At which pressure does InCuAg2 (P3m1) attain a lattice parameter c of 8.8216 Å, within 0.0200 Å? WC calculations in SIESTA address this. Within this study, simulations are restricted to 0, 4, 8, 12 and 16 GPa.

Starting from 0 GPa, the result is 9.0913 Å. Because pressure usually shortens the lattice parameters, a result that is too high points to 8 GPa as the next setting. This run gives 8.9005 Å. A straight line through the last two runs reaches the target near 11.3 GPa. The nearest available setting, 12 GPa, gives 8.8257 Å. The result agrees with the target of 8.8216 Å within the tolerance, and the search is complete.